We have 10 crystals that contain scandium and want one with a maximum zone-centre phonon frequency without LO shift of 656.4 cm⁻¹, within 10.0 cm⁻¹. The maximum zone-centre phonon frequency without LO shift is calculated for one candidate at a time, with SevenNet-0 using SevenNet. The mean atomic mass is already known for every candidate and is listed in the table below.

```json
[
  {"candidate": "ScAlIn2N4 (P3m1)", "mean atomic mass (u)": 44.70},
  {"candidate": "Sc2Al2GeC2 (R3m)", "mean atomic mass (u)": 34.36},
  {"candidate": "LaScCu2O4 (C2/m)", "mean atomic mass (u)": 46.87},
  {"candidate": "ScBi3O6 (P3m1)", "mean atomic mass (u)": 76.79},
  {"candidate": "Li2ScAlO4 (P-3m1)", "mean atomic mass (u)": 18.73},
  {"candidate": "Sc2AlGaO6 (P-6m2)", "mean atomic mass (u)": 28.26},
  {"candidate": "Y6ScAlN8 (C2/m)", "mean atomic mass (u)": 44.84},
  {"candidate": "Sc3Ti2N3O4 (I-4m2)", "mean atomic mass (u)": 28.05},
  {"candidate": "Sc4GaInBi2N8 (Cmmm)", "mean atomic mass (u)": 55.90},
  {"candidate": "ScZnInO4 (R3m)", "mean atomic mass (u)": 41.31}
]
```

The choice is guided by earlier results for crystals that contain scandium. In these, a higher mean atomic mass mostly comes with a lower maximum zone-centre phonon frequency without LO shift.

For the first candidate, ScZnInO4, the maximum zone-centre phonon frequency without LO shift is 584.6 cm⁻¹. That is too low, so the next candidate should have a lower mean atomic mass: Sc2Al2GeC2, at 34.36 u. It gives 661.5 cm⁻¹. With this result the search ends: this crystal is the one that was looked for.